This section determines the share of K replaced by Rb at which the volume per atom of K3Cr2AgO8 (P-3m1) reaches 17.18 Å³, within 0.07 Å³, using PBE calculations in VASP 6.6.1. Calculations are available only at the settings 0, 33.3, 66.7 and 100 %.

Starting at 0 %, the calculation returns 16.74 Å³. The value from the first run, made at the end of the available range, is too low. The search accordingly moves to the settings that remain on one side, beginning with 66.7 %, which gives 17.64 Å³.

A linear estimate from the last two results places the target near 33 %. The closest setting available, 33.3 %, yields 17.18 Å³. The setting 33.3 % satisfies the target, giving 17.18 Å³. In total, three runs were made.